The mean nearest-neighbour distance of 9 crystals of space group Pmm2 that contain phosphorus is calculated one by one with PET-OMAD-S in UPET until one comes within 0.020 Å of 2.386 Å. For every candidate, the mean atomic mass is known in advance. The values are as follows.

```
candidate	mean atomic mass (u)
Al4BiSbP2	62.6
Al2In2PN3	44.6
Ga3As2P	65.0
AlIn3As2P2	72.9
Al4SbAs2P	51.3
Al2In2SbAs2P	73.3
InFePN	53.9
Ta2AsP	116.9
AlIn3Sb2PN	82.5
```

For crystals of space group Pmm2 that contain phosphorus, earlier results indicate that the mean atomic mass and the mean nearest-neighbour distance tend to rise together: a higher mean atomic mass mostly means a larger mean nearest-neighbour distance. The choice of candidates follows this.

The first candidate is InFePN, and its mean nearest-neighbour distance comes out as 2.008 Å. With the value too low, a candidate with a higher mean atomic mass follows. Al2In2SbAs2P, whose mean atomic mass is 73.3 u, gives 2.504 Å. According to a straight line through the last two results, a mean atomic mass of about 68.7 u should meet the target. The closest of the remaining crystals is Ga3As2P, with 65.0 u, which gives 2.397 Å. The search ends here, as this crystal is the one that was looked for.